Screening crystals that contain aluminium by their longitudinal speed of sound

The target is a longitudinal speed of sound of 5.4 km/s, with a tolerance of 0.1 km/s. There are 11 crystals that contain aluminium to choose from. We calculate them one at a time, with PET-MAD-S 1.6 in UPET. Here are the candidates with their mean atomic mass. These values are known in advance.

```json
[
  {"candidate": "Al6Sb5As (Cm)", "mean atomic mass (u)": 70.47},
  {"candidate": "ZnAlInTe2S2 (C2)", "mean atomic mass (u)": 75.21},
  {"candidate": "Al3B2As2P3 (R3m)", "mean atomic mass (u)": 34.53},
  {"candidate": "Al2Sn (Immm)", "mean atomic mass (u)": 57.56},
  {"candidate": "Al2Se3 (R-3c)", "mean atomic mass (u)": 58.18},
  {"candidate": "AlAgMo2O8 (P2/c)", "mean atomic mass (u)": 37.90},
  {"candidate": "AlGaIn4Sb6 (Cm)", "mean atomic mass (u)": 107.21},
  {"candidate": "AlB3AsP3 (P3m1)", "mean atomic mass (u)": 28.41},
  {"candidate": "Al3As2P (I-4m2)", "mean atomic mass (u)": 43.63},
  {"candidate": "Al5InSbAs5 (Pm)", "mean atomic mass (u)": 62.18},
  {"candidate": "LaAlInN3 (P3m1)", "mean atomic mass (u)": 53.79}
]
```

For crystals that contain aluminium, a higher mean atomic mass mostly goes with a lower longitudinal speed of sound. Earlier results show this. It helps us pick the next candidate.

Let us begin with Al6Sb5As. Its longitudinal speed of sound is 4.7 km/s. This falls short of the target. Next we look for a lower mean atomic mass. We take Al2Se3, whose mean atomic mass is 58.18 u. It yields 5.4 km/s. That is a match. The crystal meets the target of 5.4 km/s, and the search ends after two runs.